This search asks which biaxial strain in the (0001) plane gives AlGa2As3 (P3m1) a band gap of 0.82 eV, within 0.03 eV. The calculations are done with PBEsol in GPAW. Runs can be done at -1.5, 0, +1.5 and +3 %, but not at any setting in between or beyond.

A first calculation at +1.5 % yields 0.42 eV. We are below the target, and with only one run we cannot say which way to go. Trying +3 % gives 0.16 eV.

A linear estimate from the last two runs points to about -0.8 %. We use -1.5 %, the nearest setting we can run, and obtain 0.81 eV. This result is close enough, so no further runs are needed.